# Finding the biaxial strain in the (0001) plane that gives GaN (wurtzite) a wanted volume per atom

This section searches for the biaxial strain in the (0001) plane that brings the volume per atom of GaN (wurtzite) to 12.068 Å³, within 0.020 Å³. All runs use PBE in CP2K 2026.2. We can only run the calculations at -1, -0.5, 0, +0.5 and +1 %.

We begin with a run at 0 %, which gives 11.872 Å³. The current value is too low, and stretching a crystal usually gives it more volume. The next setting is therefore +0.5 %. It returns 11.966 Å³. From a linear estimate based on the last two runs, we expect the target near +1.04 %. We run at +1 %, the closest available setting, and obtain 12.059 Å³. Since the value is within the tolerance, the search ends.